Among 8 crystals that contain carbon, the aim is to find one with a density of states near the Fermi level of 0.24 states/eV per atom, within 0.01 states/eV per atom, by calculating the density of states near the Fermi level with revPBE in FLEUR MaX-R8.1 for one candidate after another. The structures used here had been relaxed beforehand with r2SCAN.

Listed below is the mean atomic mass of every candidate, which is known in advance.

| candidate | mean atomic mass (u) |
|---|---|
| HfTiAsC (P3m1) | 78 |
| TaVC2 (R-3m) | 64 |
| HfTiCN (P3m1) | 63 |
| ZrTaC2 (R-3m) | 74 |
| Al2SnC2 (P-3m1) | 39 |
| Al2PbC2 (P-3m1) | 57 |
| TiTaC2 (R-3m) | 63 |
| HfTiPC (P3m1) | 67 |

Earlier results for crystals that contain carbon show that those with a higher mean atomic mass mostly have a higher density of states near the Fermi level, which guides the choice among these candidates. Calculated first, TiTaC2 gives 0.30 states/eV per atom. Next, because the value is too high, comes Al2PbC2, whose mean atomic mass of 57 u is lower. Its result is 0.23 states/eV per atom. Since this is within the tolerance of the target value, this crystal is the one that was looked for, found after two runs.